Which of 9 crystals that contain hafnium has a density of 17.9 g/cm³, within 0.1 g/cm³? We calculate density for one candidate at a time, at the SevenNet-0 level with SevenNet 0.13.0.

The table below lists the known mean atomic mass of every candidate.

| candidate | structure | mean atomic mass (u) |
|---|---|---|
| HfAu7Pt | Imm2 | 194.71 |
| HfNb2N3 | Immm | 67.72 |
| Zr2HfTiO8 | Pmm2 | 44.73 |
| Zr3HfO8 | P-4m2 | 48.35 |
| HfVN2 | P-6m2 | 64.36 |
| SrHfAl2O6 | I-42m | 41.61 |
| Hf3PbO8 | Immm | 72.56 |
| ZrHf3O8 | Amm2 | 62.89 |
| HfTi2Pb3O9 | Cmmm | 69.32 |

Guided by earlier results for crystals that contain hafnium, in which a higher mean atomic mass mostly accompanies a higher density, the search picks candidates accordingly.

For HfNb2N3, the first candidate, the calculated density is 9.9 g/cm³. A higher mean atomic mass is needed, and Hf3PbO8 (72.56 u) is calculated next, returning 9.2 g/cm³. This departure for Hf3PbO8 shows that mean atomic mass does not fully determine the outcome. We continue with the remaining candidates. Since the value is too low, HfAu7Pt is tried next, having a higher mean atomic mass of 194.71 u. It yields 17.9 g/cm³. With this, the crystal sought is found after three runs.